Screening films that contain molybdenum for a chosen net spin moment per atom

Out of 12 films that contain molybdenum, which has a net spin moment per atom of 0.25 μB, within 0.03 μB? I computed candidates one after another with PBEsol in VASP 6.6.1. Previous calculations provide the mean nearest-neighbour distance for each candidate, listed below.

| candidate | crystal structure | film | mean nearest-neighbour distance (Å) |
|---|---|---|---|
| Nb2Mo3Si10(100) | – | 8 Å, Nb at the surface | 2.583 |
| FeCoMoB4(001) | – | 12 Å, Fe at the surface | 1.933 |
| MnMo(010) | Cmmm | 8.5 Å | 2.540 |
| MgFeCuMo(110) | P4mm | 5.6 Å | 2.520 |
| Mo3Si3Se2O10(100) | – | 10 Å, Se at the surface | 1.874 |
| FeMo(010) | Cmme | 8.3 Å | 2.501 |
| V2Mo3Si10(100) | – | 8 Å, V at the surface | 2.539 |
| V3Mo3Se2O10(010) | – | 10 Å, Se at the surface | 1.978 |
| Fe3Ni2Mo3(111) | – | 8 Å, Mo at the surface | 2.422 |
| MnCoMoB4(001) | – | 12 Å, Mn at the surface | 1.937 |
| FeMoSi2(001) | P2_1 | 14.0 Å | 2.346 |
| Mo3Si3S2O10(100) | – | 10 Å, S at the surface | 1.863 |

The choice uses a trend from earlier results for films that contain molybdenum: where the mean nearest-neighbour distance is larger, the net spin moment per atom is mostly larger too.

Starting with MnMo(010): 0.76 μB. Since the value is too high, the next candidate is V3Mo3Se2O10(010), whose mean nearest-neighbour distance is smaller (1.978 Å). Result: 0.10 μB. As the value fell short of the target, FeMoSi2(001), whose mean nearest-neighbour distance is larger at 2.346 Å, was calculated next and gave 0.25 μB. That is the one, so no further candidates need to be checked.